### Which biaxial strain in the (0001) plane gives Bi4Se3 (R-3m) the mean nearest-neighbour distance I wanted

The question is at which biaxial strain in the (0001) plane the mean nearest-neighbour distance of Bi4Se3 (R-3m) reaches 2.9541 Å, within 0.0009 Å. I answered it with PBE+D3(BJ) calculations in VASP. My runs are limited to -0.8, 0, +0.8 and +1.6 %, with nothing in between.

My first run was at +0.8 %, which gives 2.9666 Å.

At this point the value is too high. Since stretching a crystal usually moves its atoms apart, I moved to -0.8 %, which gave 2.9541 Å. This is close enough to 2.9541 Å, so no further runs were needed.